Setting the minimum direct gap of PbTiO3 (I4/m) by varying the biaxial strain in the (001) plane

We search for the biaxial strain in the (001) plane at which the minimum direct gap of PbTiO3 (I4/m) equals 2.253 eV within 0.010 eV, using PBE in VASP 6.6.1. Runs can only be done at -3, -1.5, 0, +1.5 and +3 %. Nothing in between is available.

A first run at 0 % gives a value of 2.376 eV. The first value lies above the target. Which way to move is not yet known, so a second run follows at +3 %, with 2.522 eV. A straight line through the two latest runs crosses the target at about -2.5 %. The run at -3 %, nearest to this, gives 2.248 eV. This lies within the tolerance, and the search ends.